This section records a search for the share of W replaced by Fe at which the lattice parameter b of CoNiW2 (Pmmm) equals 3.621 Å to within 0.004 Å. All runs used LDA in SIESTA. Calculations are possible at 0, 25, 50 and 75 % only, and at no other setting.

I started at 50 %, which gives 3.609 Å. That is too low, and one run does not show which way to go, so I made a second run at 0 %. It gives 3.652 Å. The linear estimate from the last two runs is about 36 %. I used 25 %, the nearest setting available, and it gives 3.628 Å. I stopped without a setting that matches. The target, 3.621 Å, falls between the results at 25 % and 50 %, which are adjacent, and neither is close enough. The nearest result belongs to 25 % and is 3.628 Å. Joining the two results by a straight line, I estimate that 3.621 Å would be reached at about 34 %.